The question is this. At what biaxial strain in the (001) plane does the mean nearest-neighbour distance of YAl3N4 (Cmmm) reach 2.07 Å, within 0.01 Å? We answer it with PBE calculations in VASP. The available settings are -1.5, 0, +1.5 and +3 %. No others can be run.

To begin, we take +3 %. This yields 2.14 Å. The result so far is too high. Physics gives a guide here: stretching a crystal usually moves its atoms apart. Following it, we choose 0 % and obtain 2.09 Å. From the last two runs, a linear estimate gives roughly -1.2 %. The closest setting we can use is -1.5 %. There the value is 2.07 Å. This is within the tolerance, so the search ends.